Using Quantum ESPRESSO 7.5 with PBEsol, 10 crystals that contain magnesium are screened one at a time for an elastic constant C44 of 26.3 GPa, within 3.0 GPa.

The table below lists the formation energy of each candidate, taken from earlier calculations.

| candidate | structure | formation energy (eV/atom) |
|---|---|---|
| Ba2MgWS6 | Fm-3m | -1.2950 |
| Ba2MgWSe6 | Fm-3m | -1.0321 |
| Mg2ZnCdO4 | P4/mmm | -1.8904 |
| MgZnO2 | P3m1 | -2.0737 |
| MgAlInO4 | R3m | -2.4763 |
| Ba2MgSO6 | Fm-3m | -2.1761 |
| Ba2MgWO6 | Fm-3m | -2.8357 |
| MgGeO2 | R-3m | -1.6701 |
| NaMgSb | P4/nmm | -0.5138 |
| MgHfB2O6 | R-3 | -2.9274 |

As earlier results for crystals that contain magnesium show, a higher formation energy usually means a lower elastic constant C44. Candidates are chosen with this in mind.

1. Mg2ZnCdO4 was calculated first and gives 86.5 GPa.
2. That is too high, so a crystal with a higher formation energy is next: NaMgSb, with a formation energy of -0.5138 eV/atom. It gives 13.4 GPa.
3. Linear estimate from the last two results: a formation energy of about -0.7567 eV/atom. The closest candidate left is Ba2MgWSe6, at -1.0321 eV/atom, which yields 15.9 GPa.
4. Since the result falls short, Ba2MgWS6 is chosen for its lower formation energy of -1.2950 eV/atom. Result: 25.5 GPa.

Since this crystal fits, the search stops after four runs.